### Finding the biaxial strain in the (001) plane that gives TiSi (Cmmm) a chosen maximum zone-centre phonon frequency without LO shift

I want to find the biaxial strain in the (001) plane at which TiSi (Cmmm) has a maximum zone-centre phonon frequency without LO shift of 361.3 cm⁻¹, within 0.7 cm⁻¹. For this I use PET-OMat-S in UPET. Runs are possible at 0, +1.5, +3 and +4.5 %, and at no other settings.

My first calculation is at 0 %. It gives 368.1 cm⁻¹. My first run used a setting at one end of the range, and the value came out too high. That leaves settings on one side only, so I try +1.5 % next, which gives 365.4 cm⁻¹. The last step went the right way but not far enough, so I go on to +3 %. This gives 360.9 cm⁻¹. That is within the tolerance, so I stop here. An interpolation between the runs puts the exact value of 361.3 cm⁻¹ at about +2.87 %.

All the runs I went through are set out below in the order in which they were done.

| strain (%) | max. phonon at Γ, no LO shift (cm⁻¹) |
|---|---|
| 0 | 368.1 |
| 1.5 | 365.4 |
| 3 | 360.9 |